**The band gap of TiO2 (I4_1/amd) as a function of biaxial strain in the (001) plane, and where it hits the target**

We look for the biaxial strain in the (001) plane that brings the band gap of TiO2 (I4_1/amd) to 1.86 eV, within 0.02 eV, calculating each setting with PBE in CP2K. The settings available for the runs are -1.2, 0, +1.2 and +2.4 %, and no others.

The first run, at -1.2 %, gives 2.18 eV. The value from the first run, made at the extreme setting, is too high. With only one direction left, we take +1.2 % next. The result is 1.95 eV. A straight line through the last two runs reaches the target at about +2.1 %. The nearest available setting is +2.4 %, which gives 1.87 eV. This is within the tolerance, so the search ends here.